**Target minimum direct gap among crystals that contain aluminium**

Search over 14 crystals that contain aluminium for a minimum direct gap of 3.3 eV within 0.1 eV. Method: revPBE in FLEUR, one candidate per run. The geometries come from an earlier relaxation with PBEsol. The mean atomic mass, already known, is listed for each candidate:

| candidate | mean atomic mass (u) |
|---|---|
| Al2GaSb3 (P3m1) | 81.49 |
| ScAl2InO6 (P-3m1) | 30.97 |
| Al2InAsP2 (I-4m2) | 50.94 |
| Al2InAsP2 (P3m1) | 50.94 |
| AlInAs2 (P-4m2) | 72.91 |
| Al4Sb3As (I-42m) | 68.52 |
| BaAlGeH (P3m1) | 59.49 |
| AlB2As3 (I-4m2) | 45.56 |
| Al2BAs3 (I-4m2) | 48.26 |
| AlCuCl4 (Cmmm) | 38.72 |
| AlN (P6_3/mmc) | 20.49 |
| ScAlB2N4 (P3m1) | 18.70 |
| GaAlN2 (R-3m) | 31.18 |
| Al3InN4 (P3m1) | 31.47 |

Guide: for crystals that contain aluminium, earlier results show a smaller minimum direct gap mostly where the mean atomic mass is higher. First: Al2InAsP2 (P3m1), giving 1.8 eV. Below the target, so a lower mean atomic mass is needed: AlN, at 20.49 u, gives 3.5 eV. To come down, the search turns to a higher mean atomic mass: ScAl2InO6 (mean atomic mass 30.97 u) yields 3.3 eV. This crystal is therefore the answer, found after three runs.